## A target isotopically pure lattice thermal conductivity at 300 K among crystals that contain gallium

The task: find, among 9 crystals that contain gallium, a crystal whose isotopically pure lattice thermal conductivity at 300 K is 21 W/(m K) within 3 W/(m K). We run PBEsol in VASP, one candidate at a time. Earlier calculations provide the transverse speed of sound for every candidate, listed in the following table.

| candidate | structure | transverse speed of sound (km/s) |
|---|---|---|
| GaAgTe2 | I-42d | 1.73 |
| Ga3InP4 | I-42m | 3.26 |
| AlGa2Sb2P | I-4m2 | 2.69 |
| GaAlAs2 | I-42d | 3.03 |
| Al3GaSb4 | I-42m | 2.54 |
| GaIn2P3 | I-4m2 | 2.83 |
| Ga2InAsP2 | I-4m2 | 2.95 |
| MgGa2GeN4 | I-4 | 4.23 |
| Al2GaInN4 | P-42m | 4.24 |

The choice follows a trend seen for crystals that contain gallium. Earlier results show that a higher transverse speed of sound mostly comes with a higher isotopically pure lattice thermal conductivity at 300 K.

1. We start with GaIn2P3: 38 W/(m K).
2. That is too high, so the next pick has a lower transverse speed of sound: Al3GaSb4, at 2.54 km/s. It gives 32 W/(m K).
3. A straight line through the last two results puts the target at a transverse speed of sound of about 2.01 km/s. The nearest remaining candidate is GaAgTe2, at 1.73 km/s, and it gives 3 W/(m K).

Look at the interval first. The rule and the results put the wanted transverse speed of sound between 1.73 km/s and 2.54 km/s. Then look at what is still untried: none of it lands in that interval. That leaves Al3GaSb4 as the closest result, at 32 W/(m K), after three runs.